Which strain along [010] under uniaxial stress gives AlIn3N4 (Pm) a band gap of 0.28 eV, within 0.01 eV? Runs with PBEsol in SIESTA settle the question. All structures come from an earlier relaxation with PBE. Calculations are available only at the following settings: -2.25, -1.5, -0.75 and 0 %.

At 0 %, the first run yields 0.35 eV. Because the first setting lay at the limit of the range and the value came out too high, only one side is left to search. The run at -0.75 % gives 0.32 eV.

A straight line through the two latest runs gives about -1.75 %. Rounded to the nearest setting, -1.5 %, the run yields 0.29 eV. With this value inside the tolerance, the search is complete after three runs.

The runs described above are listed below in the order in which they were made.

```
strain (%)  band gap (eV)
0                    0.35
-0.75                0.32
-1.5                 0.29
```